Search for a target transverse speed of sound among crystals that contain boron

Which of 11 crystals that contain boron has a transverse speed of sound of 2.32 km/s, within 0.10 km/s? The transverse speed of sound is calculated for one candidate at a time with GFN1-xTB in tblite 0.8.0.

The volume per atom of each candidate, known from earlier calculations, is listed below.

| candidate | structure | volume per atom (Å³) |
|---|---|---|
| Ga5BAs6 | P3m1 | 22.2 |
| B5P4N | Cm | 10.6 |
| AlB3P4 | P-43m | 14.3 |
| B4SbAsP2 | Cm | 13.3 |
| InB3P4 | I-42m | 15.2 |
| AlB3P2N2 | Cm | 10.5 |
| AlB5As2P4 | Cm | 13.7 |
| Al6GaBP8 | P1 | 20.3 |
| B5P4N | R3m | 10.8 |
| B4P3N | Cm | 10.4 |
| B4BiP3 | Amm2 | 13.8 |

Earlier results for crystals that contain boron show that those with a larger volume per atom mostly have a lower transverse speed of sound, which guides the choice of candidates. B5P4N (R3m) is taken first and gives 6.61 km/s. The value is too high. Ga5BAs6 is calculated next, because its volume per atom of 22.2 Å³ is larger. The result is 2.38 km/s. This meets the target of 2.32 km/s within the tolerance, so the crystal is the one looked for.